The question here is at which pressure the lattice parameter a of Zr2TiPb3O9 (Cmmm) reaches 5.68 Å, within 0.01 Å. I answered it with r2SCAN calculations in VASP. We were limited to runs at 0, 3, 6 and 12 GPa.

At 0 GPa, the first run gives 5.80 Å. So far the result is too high. Since pressure usually shortens the lattice parameters, the next setting should be 6 GPa. The run with 6 GPa gives 5.73 Å. A linear estimate from the last two runs puts the target near 10.3 GPa. The closest setting I can use is 12 GPa. The result there is 5.68 Å. The result matches 5.68 Å within the tolerance. So the search stops after three runs.